Which of 10 crystals that contain magnesium has a density of 5.275 g/cm³, within 0.100 g/cm³? I calculate the density candidate by candidate with PBEsol in VASP. Known beforehand is the mean atomic mass of each candidate, as listed here:

```
candidate    structure  mean atomic mass (u)
Mg3CdF8           Cmmm                  28.1
Mg3CdAg4         Im-3m                  77.1
MgCoHg2O4           Cm                  68.6
MgSn3S4          Pm-3m                  63.6
MgZnO2          Pna2_1                  30.4
MgCdO2           I-42d                  42.2
La2MgSi3Ge3       Amm2                  67.1
Ca3MgS4          Pm-3m                  34.1
MgCrSi              C2                  34.8
MgSnSeC           Amm2                  58.5
```

Among crystals that contain magnesium, a higher mean atomic mass has mostly gone with a higher density in earlier results. I let this guide my choice.

My first calculation is for Ca3MgS4. It gives 2.657 g/cm³. The last value is too low. I continue with MgSn3S4, whose mean atomic mass of 63.6 u is higher, and get 4.716 g/cm³. Linear estimate from the last two results: the target at a mean atomic mass near 71.6 u. The closest remaining candidate is MgCoHg2O4, with 68.6 u, and it yields 8.133 g/cm³. A straight line through the last two results puts the target at a mean atomic mass of about 64.4 u. Among the remaining candidates, La2MgSi3Ge3 comes nearest (67.1 u). It gives 5.244 g/cm³. This is the crystal sought. The search is complete.